Identifying a crystal with a given elastic constant C44 among crystals that contain scandium

Among 10 crystals that contain scandium, we look for an elastic constant C44 of 62.2 GPa, allowing a tolerance of 4.0 GPa. The elastic constant C44 is computed with PET-OMat-S in UPET 0.3.1, one candidate at a time.

As a starting point, the table below gives the formation energy of each candidate, taken from earlier calculations.

```
candidate,structure,formation energy (eV/atom)
ScNbMnCo,P4mm,-0.164
Sc2GaN3,I4/mmm,-1.280
YSc3InN5,R3m,-1.448
ScAlIn2N4,R3m,-0.581
ScAl8Co4,I4/mmm,-0.510
Sc3Al3Ga2Ir,P-62m,-0.780
LiScCo4Se8,F-43m,-0.541
Sc4AlGa3N8,P3m1,-1.177
YSc2N3,P-3m1,-1.863
LuSc4N5,I4/m,-1.951
```

In crystals that contain scandium, as earlier results show, those with a higher formation energy mostly have a lower elastic constant C44. The search is directed accordingly.

A first calculation for LuSc4N5 yields 154.1 GPa. With the result above the target, we continue with Sc3Al3Ga2Ir, whose formation energy is higher at −0.780 eV/atom. It gives 87.6 GPa. A linear estimate from the last two results places the target near a formation energy of −0.333 eV/atom. The closest remaining candidate is ScNbMnCo (−0.164 eV/atom), which yields 41.5 GPa. A straight line through the last two results puts the target at a formation energy of about −0.441 eV/atom. Of the crystals left, ScAl8Co4 comes nearest, with −0.510 eV/atom, and gives 60.6 GPa. This value agrees with the target of 62.2 GPa within the tolerance, so this crystal is the one looked for.